The aim of this experiment is to find the pressure at which RbHgBr3 (cubic perovskite) has a maximum zone-centre phonon frequency without LO shift of 162.5 cm⁻¹, with a tolerance of 3.0 cm⁻¹. The runs use MACE-MPA-0 in MACE. We can perform runs at 0, 1, 2, 3 and 4 GPa, but at no other settings.

At 0 GPa, the starting point, the calculation gives 131.8 cm⁻¹.

The starting setting was the most extreme one available, and the value it produced was too low. It follows that the answer must lie among the settings on one side only. The next step therefore takes 2 GPa, with the result 161.3 cm⁻¹. This is within tolerance: 2 GPa gives 161.3 cm⁻¹, close enough to 162.5 cm⁻¹. That concludes the search after two runs.